This search targets a maximum zone-centre phonon frequency without LO shift of 134.3 cm⁻¹ (within 0.5 cm⁻¹) for InSb (P4/mmm) by varying the pressure. All runs use PET-MAD-S 1.6 in UPET 0.3.1. I could only run calculations at 0, 0.5, 1 and 1.5 GPa, so the answer is restricted to these settings.

A first calculation at 1 GPa results in 130.8 cm⁻¹.

This is too low, and a single run does not show which direction to take, so I run a second calculation at 1.5 GPa. It gives 134.2 cm⁻¹. This is close enough to 134.3 cm⁻¹ to meet the tolerance, and I stopped there.